Search among 12 crystals that contain lanthanum for a volume per atom of 14.80 Å³, within 0.60 Å³. Method: PBEsol in the unnamed plane-wave code, one candidate per run. Known mean atomic mass for all candidates:

| candidate | structure | mean atomic mass (u) |
|---|---|---|
| LaGdCuO4 | Cmcm | 60.53 |
| La2HSeSF | P3m1 | 68.14 |
| LaYAl2O6 | I-42m | 37.78 |
| LaOF | half-Heusler | 57.97 |
| La4C4SO3 | Cm | 56.98 |
| LaAlNi4 | P-6m2 | 66.78 |
| La3AgAu3Sn4 | Cm | 144.58 |
| La3SnO | Pm-3m | 110.29 |
| KLaSn2Se6 | P4/mmm | 88.93 |
| La2Mn3Ir3Ge4 | P2/m | 109.15 |
| La2Sb | I4/mmm | 133.19 |
| LaNiBN | P4/nmm | 55.60 |

Earlier results for crystals that contain lanthanum show that those with a higher mean atomic mass mostly have a larger volume per atom. This guides the choice of candidates.

First candidate: LaYAl2O6. Its volume per atom is 10.42 Å³.

The value is too low. LaGdCuO4, with a higher mean atomic mass of 60.53 u, comes next and gives 13.30 Å³.

A straight line through the last two results puts the target at a mean atomic mass of about 72.38 u. Nearest among those left: La2HSeSF (68.14 u), giving 18.94 Å³.

Linear estimate: target at mean atomic mass ≈ 62.55 u. The closest remaining candidate, LaAlNi4 at 66.78 u, gives 14.46 Å³.

This crystal matches the target of 14.80 Å³. The search ends after four runs.